### Finding a crystal with a given defect formation energy among oxygen vacancies in crystals that contain oxygen

We seek, among 13 oxygen vacancies in crystals that contain oxygen, a crystal with a defect formation energy of 5.93 eV. A deviation of 0.20 eV is accepted. Each candidate is calculated separately with PBEsol, using VASP 6.6.1.

Each candidate's maximum shift of a host atom is available from earlier calculations. These values appear in the table that follows.

| candidate | crystal structure | defect | max. shift of a host atom (Å) |
|---|---|---|---|
| ZrHf3O8 | P1 | O vacancy (site 1 of 8), cell of 35 atoms | 0.07 |
| MgZn3O4 | Pmm2 | O vacancy (next to 1 Mg and 3 Zn), −1% biaxial strain in the (001) plane, cell of 31 atoms | 0.25 |
| Ba2LaTlCu2O7 | Pmm2 | O vacancy (site 4 of 4), cell of 25 atoms | 0.65 |
| SiGe2SnO8 | Imm2 | O vacancy (site 3 of 4), cell of 35 atoms | 0.37 |
| Ta2Zn3O8 | C2/c | O vacancy (site 4 of 4), cell of 25 atoms | 0.56 |
| Mg2Al3GaO8 | Cm | O vacancy (site 1 of 8), cell of 27 atoms | 0.19 |
| Sr2ZrTiO6 | I4/m | O vacancy (6-fold site), cell of 29 atoms | 0.07 |
| MgZnCdO3 | Cmc2_1 | O vacancy (next to 1 Cd, 1 Mg and 2 Zn), cell of 23 atoms | 0.73 |
| Zr2HfTiO8 | Cmm2 | O vacancy (site 4 of 4), cell of 23 atoms | 0.15 |
| SiGe3O8 | C2/m | O vacancy (site 3 of 3), cell of 35 atoms | 0.29 |
| Mg2ZnO3 | P-3m1 | O vacancy (next to 6 Mg), cell of 23 atoms | 0.01 |
| Si2GeSnO8 | Immm | O vacancy (next to 1 Ge, 1 Si and 1 Sn), cell of 35 atoms | 0.38 |
| TiO2 | P4_2/mnm | O vacancy, −1.2% biaxial strain in the (001) plane, cell of 23 atoms | 0.37 |

For oxygen vacancies in crystals that contain oxygen, earlier results indicate that the maximum shift of a host atom and the defect formation energy tend to move in opposite directions. This informs which candidate to try. First, the O vacancy in ZrHf3O8 is calculated. Its defect formation energy is 6.57 eV. The value is too high. A larger maximum shift of a host atom is called for, so the O vacancy in Zr2HfTiO8 comes next (0.15 Å). The result is 6.40 eV. This is too high. The next candidate should have a larger maximum shift of a host atom. We take the O vacancy in Mg2Al3GaO8, with a maximum shift of a host atom of 0.19 Å. It gives 6.32 eV. Too high. We move to a larger maximum shift of a host atom and select the O vacancy in MgZn3O4, with 0.25 Å. There the value is 4.23 eV. The search ends here without a match. The results so far, together with the rule that guided the search, place the wanted crystal at a maximum shift of a host atom between 0.19 Å and 0.25 Å. None of the untried candidates lies in that range. The closest result was that of the O vacancy in Mg2Al3GaO8, at 6.32 eV.